For ZrO2 (fluorite), the pressure is varied until the mean nearest-neighbour distance comes to 2.1808 Å, within 0.0020 Å. The calculations use PBEsol in GPAW 26.7.0. Runs are possible at 0, 3, 6, 9 and 12 GPa only.

At 0 GPa, the result is 2.1883 Å. The current value is too high. Since pressure usually brings the atoms closer together, the next run uses 6 GPa, which gives 2.1719 Å. The last two results, joined by a straight line, reach the target at about 2.7 GPa. At 3 GPa, the nearest available setting, the result is 2.1799 Å. That meets the target of 2.1808 Å. Search complete.

The table lists every run above in the order of execution.

| pressure (GPa) | mean nearest-neighbour distance (Å) |
|---|---|
| 0 | 2.1883 |
| 6 | 2.1719 |
| 3 | 2.1799 |